This search fixes the pressure for which CuAgCl2 (R3m) reaches a band gap of 0.53 eV, give or take 0.01 eV. Calculations: PBE, VASP 6.6.1. We can run the calculations only at 0, 1.5, 3 and 6 GPa.

Starting point 3 GPa. Result: 0.40 eV.
The result lies below the target. To find out which way to go, we run at 1.5 GPa and get 0.36 eV.
The last step goes the wrong way. We switch to 6 GPa, on the other side, and get 0.53 eV.
This meets the target of 0.53 eV, so no further runs are needed.